Matching the effective electron mass to a target across crystals of four elements

Which of 11 crystals of four elements has an effective electron mass of 0.525 mₑ, within 0.010 mₑ? The effective electron mass is calculated with rSCAN in VASP, one candidate at a time. Before the property calculations, each structure was relaxed with r2SCAN. For every candidate, the minimum direct gap is already available from previous calculations and is listed below.

| candidate | structure | minimum direct gap (eV) |
|---|---|---|
| ScNb2AlO8 | Cm | 4.039 |
| SrCaHf2O6 | P4/mmm | 4.644 |
| Al5GaSb2P4 | Cm | 0.972 |
| LaTaPb2O6 | Fm-3m | 2.064 |
| SrCaPCl | P4/mmm | 0.411 |
| CaZn6CdS8 | P-42m | 2.438 |
| Ga2BAs2P | Imm2 | 0.897 |
| AlGaInAs3 | P3m1 | 0.591 |
| LuZrNO2 | Pmma | 1.655 |
| SrCaZr2O6 | P4/mmm | 4.194 |
| Zr2Pb4Sb2O13 | Imm2 | 2.484 |

The minimum direct gap serves as a guide here, since earlier results for crystals of four elements show that a larger minimum direct gap mostly comes with a larger effective electron mass. The calculation for LuZrNO2, the first candidate, yields 0.398 mₑ. Too low, so next comes a crystal with a larger minimum direct gap: CaZn6CdS8, at 2.438 eV. It gives 0.202 mₑ. The result for CaZn6CdS8 moved away from the target, against the rule of thumb, so the minimum direct gap is not all that matters. Since that is too low, SrCaZr2O6, with a larger minimum direct gap of 4.194 eV, is next. Result: 0.520 mₑ. That is the crystal sought. Search complete after three runs.